## Adjustment of pressure to reach a specified density of states near the Fermi level for TaSbAs2Cl2 (P3m1)

For TaSbAs2Cl2 (P3m1), the pressure yielding a density of states near the Fermi level of 0.75 states/eV per atom to within 0.01 states/eV per atom is sought. PBE+D3(BJ) calculations with GPAW 26.7.0 are used for this purpose. Runs could be performed at 0, 2, 4 and 8 GPa only.

The first run, at 2 GPa, gives 0.77 states/eV per atom.

As this value lies above the target and the direction of change is not yet known, a second run is performed at 4 GPa, giving 0.75 states/eV per atom.

This result is within the tolerance, so the search was concluded.